# Selecting among crystals that contain aluminium by maximum zone-centre phonon frequency without LO shift

The aim is to find, among 13 crystals that contain aluminium, one whose maximum zone-centre phonon frequency without LO shift equals 428 cm⁻¹ within 20 cm⁻¹. Candidates are calculated one at a time with vdW-DF-C09, using SIESTA 5.4.2. Earlier calculations give the mean nearest-neighbour distance for every candidate, as listed in the following table.

| candidate | structure | mean nearest-neighbour distance (Å) |
|---|---|---|
| Ba3Al2Pb2 | Immm | 3.09 |
| AlBSbN | P-6m2 | 2.02 |
| AlBAsN | P-6m2 | 1.89 |
| AlIn3As4 | P-43m | 2.55 |
| AlGaSe5 | I-4 | 2.49 |
| AlGaIn2Sb4 | Amm2 | 2.73 |
| AlAs | zinc blende | 2.47 |
| AlGa2SbAs2 | P3m1 | 2.51 |
| ScAlIn2O6 | R3 | 2.00 |
| AlGa2P3 | Imm2 | 2.38 |
| Al2PN | R3m | 2.04 |
| Ba3Al2In2 | Immm | 3.09 |
| TaAlRu2 | P4/mmm | 2.66 |

Earlier results for crystals that contain aluminium link a larger mean nearest-neighbour distance to a lower maximum zone-centre phonon frequency without LO shift in most cases, and the candidates are chosen accordingly. As the first candidate, Al2PN has a maximum zone-centre phonon frequency without LO shift of 633 cm⁻¹. To lower the result, we select AlGa2P3, with a larger mean nearest-neighbour distance of 2.38 Å. Its value is 436 cm⁻¹. This matches the target of 428 cm⁻¹, so the search ends with this crystal.